**A target formation energy among crystals that contain hafnium**

Here the search runs over 11 crystals that contain hafnium, seeking a formation energy of −2.546 eV/atom within 0.100 eV/atom. We compute one candidate at a time, with r2SCAN in VASP. Earlier calculations give the following values of mean nearest-neighbour distance for the candidates.

| candidate | mean nearest-neighbour distance (Å) |
|---|---|
| ZrHf2TiO8 (I-4) | 1.9716 |
| HfSi2CO8 (P3) | 1.5398 |
| Hf2TiMoSi4 (Pmmm) | 2.5938 |
| Hf3W2MoN6 (P-62m) | 2.1785 |
| RbHf2AlO6 (P4/mmm) | 2.0205 |
| Hf2TaC (Imm2) | 2.3009 |
| Hf3SnO8 (Amm2) | 2.0341 |
| HfTaNb2O8 (Pmmm) | 2.0333 |
| HfVRu2O8 (P-4m2) | 1.9465 |
| Hf2N2O (C2/c) | 2.0767 |
| ZrHf2W3N6 (P3) | 2.0927 |

Earlier results for crystals that contain hafnium show that those with a larger mean nearest-neighbour distance mostly have a higher formation energy. This guides the choice of the next candidate. The first candidate is Hf3SnO8, with a formation energy of −3.336 eV/atom. The value is below the target, so we turn to a crystal with a larger mean nearest-neighbour distance. For ZrHf2W3N6, at 2.0927 Å, the result is −1.185 eV/atom. Too high. The next candidate, Hf2N2O, has a smaller mean nearest-neighbour distance (2.0767 Å) and gives −2.519 eV/atom. That matches −2.546 eV/atom within the tolerance, so this crystal is the one sought, found after three runs.